Calculations with r2SCAN+D4 in the unnamed code determine at which volume per atom the pressure of GaP (zinc blende) comes to 2.0 GPa within 0.2 GPa. The available settings are limited to 19.614, 19.836, 20.107, 20.24, 20.415 and 20.645 Å³.

The first run, at 20.107 Å³, gives -0.4 GPa.
So far the result is too low. From physics, a smaller volume means a higher pressure. This points to 19.614 Å³, and the run gives 1.9 GPa.
The search therefore ends after two runs, since the result falls within the tolerance.